## A search over the pressure for a given maximum zone-centre phonon frequency without LO shift of ZrC (rock salt)

Task: find the pressure that gave ZrC (rock salt) a maximum zone-centre phonon frequency without LO shift of 459 cm⁻¹, to within 3 cm⁻¹. The calculations were done with PET-MAD-S 1.6 in UPET. Runs could be carried out only at 0, 5, 10, 15 and 20 GPa, so the search was restricted to these settings.

The search started with a run at 0 GPa, which gave 395 cm⁻¹. With the first run at the end of the available range and its result too low, every remaining candidate lay on one side. We took 10 GPa next and obtained 427 cm⁻¹. Drawing a straight line through the last two results, we estimated the target at about 20.0 GPa. We ran at 20 GPa, the nearest available setting, and obtained 458 cm⁻¹. With the result inside the tolerance around the target of 459 cm⁻¹, the search finished after three runs.